Matching a required maximum gap near the Fermi level within a set of arsenic-doped crystals that contain sulfur

The task is to find which of 14 arsenic-doped crystals that contain sulfur has a maximum gap near the Fermi level of 0.320 eV, within 0.050 eV. The maximum gap near the Fermi level is calculated for one candidate at a time with PBE in the unnamed code.

The table below collects the change in volume per atom of all candidates, as obtained in earlier calculations.

| candidate | crystal structure | defect | change in volume (%) |
|---|---|---|---|
| Cd2SeS | Pm | As-doped, cell of 32 atoms | −0.11 |
| Ga4GeS8 | C2/m | As-doped, cell of 39 atoms | −1.61 |
| Pb4TeSeS2 | R3m | As-doped, cell of 32 atoms | −0.85 |
| MgS | rock salt | As-doped, cell of 32 atoms | 1.34 |
| SnPbTeS | R3m | As-doped, cell of 28 atoms | −1.74 |
| Sc4Se2SO3 | C2 | As-doped, cell of 40 atoms | 0.05 |
| ZnS | P6_3mc | As-doped, cell of 36 atoms | 0.84 |
| Sb4Te4SeS | P1 | As-doped, cell of 30 atoms | −3.45 |
| Mg2Zn3SnSe3S3 | P31m | As-doped, cell of 36 atoms | −0.56 |
| Zn2SeS | P3m1 | As-doped, +1% biaxial strain in the (0001) plane, cell of 36 atoms | 0.48 |
| NaBiS2 | R-3m | As-doped, cell of 28 atoms | 0.73 |
| Ag3SbS3 | R3c | As-doped, cell of 42 atoms | −0.66 |
| MgCd4Te4S | Cm | As-doped, cell of 50 atoms | −0.95 |
| Pb4SeS3 | R-3m | As-doped, cell of 32 atoms | −0.25 |

Among arsenic-doped crystals that contain sulfur, a larger change in volume per atom mostly goes with a larger maximum gap near the Fermi level, according to earlier results. This guides the choice of candidates.

1. Calculation of As-doped ZnS comes first and gives 1.571 eV.
2. The result lies above the target. Next is As-doped SnPbTeS, whose change in volume per atom of −1.74 % is smaller, and the calculation gives 0.250 eV.
3. The last two results define a straight line that meets the target at a change in volume per atom of about −1.60 %. The nearest remaining candidate, As-doped Ga4GeS8 at −1.61 %, yields 0.241 eV.
4. Contrary to the rule of thumb, As-doped Ga4GeS8 lies further from the target, which shows that change in volume per atom alone does not decide. The search goes on. Since the value is below the target, a crystal with a larger change in volume per atom is chosen next. This is As-doped Pb4TeSeS2, at −0.85 %, and it gives 0.293 eV.

The value meets the target 0.320 eV within the tolerance, so this crystal is the result of the search.